I tried to identify which of 10 crystals that contain carbon has a maximum zone-centre phonon frequency without LO shift matching 683 cm⁻¹ within 10 cm⁻¹. For this I ran PBEsol calculations in VASP 6.6.1, one candidate at a time.

Earlier calculations give the mean nearest-neighbour distance for every candidate. I list them below.

```
candidate          mean nearest-neighbour distance (Å)
ZrTaAlC (P-6m2)                                   2.39
ScNbC2 (P4/mmm)                                   2.23
TiMoC2 (P4/mmm)                                   2.14
HfMoC2 (P-3m1)                                    2.25
ZrSi4C5 (R3m)                                     1.92
Zr3C2 (P-3m1)                                     2.27
In2CS (R3m)                                       2.27
Hf2GaC (P6_3/mmc)                                 2.42
ZrSiC2 (Pmm2)                                     1.83
HfTiC2 (P4/mmm)                                   2.23
```

Among crystals that contain carbon, a larger mean nearest-neighbour distance mostly goes with a lower maximum zone-centre phonon frequency without LO shift, according to earlier results. This helped me decide which candidate to try. I began the search with ScNbC2 and obtained 618 cm⁻¹. Since the result was below the target, I moved to a smaller mean nearest-neighbour distance and tried TiMoC2 (2.14 Å), which gave 635 cm⁻¹. Using the last two results for a linear estimate, I expected the target at a mean nearest-neighbour distance of about 1.89 Å. Among the remaining crystals, ZrSi4C5 with 1.92 Å was the nearest, and its result was 901 cm⁻¹. In the end, the search gave no crystal in the range I needed. My results and the search rule placed the wanted mean nearest-neighbour distance between 1.92 Å and 2.14 Å, and none of the candidates still open to me has a value there. The nearest result I obtained belongs to TiMoC2, with 635 cm⁻¹.